The question is which strain along the line at right angles to a shortest lattice vector under uniaxial stress gives CuSn3O4 (single layer) a film height of 2.37 Å, with a tolerance of 0.01 Å. PBEsol calculations in VASP 6.6.1 settle it. Only the settings 0, +1.5, +3 and +6 % are available for calculation, and no values in between can be run.

The first run, at 0 %, gives 2.39 Å.

The first run used the setting at one end of the range, and its result was too high. Only settings on one side remain, so the next run used +1.5 %, which gave 2.37 Å.

Since the result is within the tolerance, the search ends.